For MgZn2CdO4 (R3m), the minimum direct gap should reach 0.31 eV, within 0.01 eV. The biaxial strain in the (11-20) plane needed is found with LDA in SIESTA. Calculations are available only at 0, +1, +2 and +3 %.

Starting at 0 %, the value is 0.44 eV. At the first setting, which lies at one end of those available, the value is too high. It follows that the next candidate is +1 %. This run gives 0.40 eV. By a straight line through the last two points the target lies at about +3.3 %. The run at +3 %, nearest to it, gives 0.31 eV. The result is within the tolerance, and no further run is needed.